The question here is which biaxial strain in the (001) plane brings the volume per atom of Ti2CuAg (P4mm) to 15.59 Å³, within 0.02 Å³. I ran r2SCAN in the unnamed plane-wave code to find it. The available runs cover -0.75, 0, +0.75 and +1.5 % and nothing in between.

My first calculation is at 0 %. It gives 15.47 Å³.

With the value too low, I used what is known from physics: stretching a crystal usually gives it more volume. That pointed me to +1.5 %, and the run gave 15.65 Å³.

Drawing a straight line through the last two results puts the target at about +1.00 %. At +0.75 %, the nearest setting I can use, the result is 15.56 Å³.

Neither +0.75 % nor +1.5 % gives a result within the tolerance, although these neighbouring settings bracket the target of 15.59 Å³. +0.75 % is the closer of the two, with 15.56 Å³. If the value changes linearly between them, the target lies at about +1.00 %.